The mean nearest-neighbour distance of CdSnSb2 (I-42d) depends on the biaxial strain in the (001) plane. We look for the biaxial strain in the (001) plane at which it equals 2.834 Å, within 0.001 Å. All runs use PET-MAD-S 1.6 in UPET. The calculations are limited to the settings -1.5, -0.75, 0, +0.75 and +1.5 %.

At −0.75 %, the calculation gives 2.821 Å. The value so far is too low. We know that stretching a crystal usually moves its atoms apart. This tells us which side to search. The next setting is 0 %, and it gives 2.827 Å. We draw a straight line through the last two results. It meets the target near +0.88 %. We run at +0.75 %, the closest setting, and get 2.835 Å. This is within the tolerance. The search ends here.